### Band gap of HfSnO4 (Cmmm) as a function of biaxial strain in the (001) plane: locating a target value

The question addressed here is which biaxial strain in the (001) plane gives HfSnO4 (Cmmm) a band gap of 4.315 eV, to within 0.010 eV. Runs are carried out with HSE06@PBE in GPAW. The crystal structures were relaxed beforehand with PBEsol, a different method from the one used for the values here. Runs may be carried out at -2.25, -1.5, -0.75 and 0 %, and at no other settings.

The search begins at 0 %, where the value is 4.179 eV. Next is -0.75 %, which gives 4.248 eV. It was chosen because the first run, at an extreme of the range, gave a value below the target, so only one side of the range was left to search. A straight line through the last two runs reaches the target at about -1.48 %. The nearest available setting is -1.5 %, which gives 4.311 eV. This is within tolerance of the target, so the search ends here.